Sought: a crystal among 12 crystals that contain gallium with a minimum direct gap of 1.35 eV, to within 0.09 eV. Calculations use RPBE in SIESTA 5.4.2, one candidate after another. Earlier calculations give the volume per atom of each candidate, as listed below.

```
candidate,structure,volume per atom (Å³)
ScGaO3,R3m,12.3
GaP,wurtzite,21.8
Ga3AlN4,Pm,11.8
Ga3AlAs4,P3m1,25.0
AlGaInN3,Imm2,10.8
GaN,wurtzite,12.2
NbGaC2,P6_3mc,14.0
YAlGaN3,Imm2,11.5
GaIn3P4,R3m,26.1
Sc2AlGaO6,R3,10.8
GaAlSb2,P-4m2,31.3
AlGaO3,R-3c,9.7
```

Within crystals that contain gallium, volume per atom and minimum direct gap mostly move in opposite directions in earlier results, with a larger volume per atom giving a smaller minimum direct gap. This guides which candidate comes next.

First up is GaAlSb2, with a result of 0.33 eV.

The value falls short, so the next candidate has a smaller volume per atom: Ga3AlAs4 (25.0 Å³), giving 0.31 eV.

Contrary to the rule of thumb, Ga3AlAs4 lands further from the target. Volume per atom alone does not decide the outcome, and the search continues. Since the value is too low, GaP follows, with its smaller volume per atom of 21.8 Å³. The result is 1.35 eV.

Its result matches the target of 1.35 eV within the tolerance, and the search stops after three runs.